### Adjustment of strain along [010] under uniaxial stress to obtain a prescribed transverse strain for TaNbO5 (Pmn2_1)

The target is a transverse strain of 0.19 % for TaNbO5 (Pmn2_1), with an accepted deviation of 0.02 %. The required strain along [010] under uniaxial stress is found from a series of MACE-MPA-0 calculations in MACE 0.3.16. Runs are possible at the following settings only: -1, -0.5, +0.5 and +1 %.

The initial setting is +0.5 %, for which the calculation gives -0.09 %.

The value obtained so far is too low. Since a crystal that is stretched in one direction usually shrinks across it, the next run is made with -1 %, which gives 0.18 %.

Since 0.18 %, obtained at -1 %, is within the accepted tolerance, -1 % is taken as the result of the search.